Calculations with rVV10 in the unnamed code determine the strain along [100] under uniaxial stress at which the band gap of SnSe (Cmcm) comes to 0.390 eV, within 0.006 eV. The available settings are limited to -1.5, -1, -0.5 and 0 %.

At 0 %, the first result is 0.459 eV. With the extreme setting, the first result was too high. The search therefore continued on the one remaining side with −0.5 %, which gave 0.387 eV. The value is close enough to the target, so no further run is needed. The search took two runs.